This section looks for the strain along [010] under uniaxial stress that gives Si2GeN4 (P2_1/m) a band gap of 5.21 eV, within 0.02 eV. All runs use HSE06@PBE in GPAW. Atomic positions and cells were relaxed beforehand with PBEsol. Calculations are available only at -1, 0, +1 and +2 %.

The first run is at +1 %. It gives 5.11 eV.

The value so far is below the target. The direction of change is not yet known. A second run at 0 % gives 5.22 eV.

The target of 5.21 eV is reached within the tolerance. The search ends after two runs.

An exact value of 5.21 eV corresponds to about +0.09 %, by interpolation between the runs.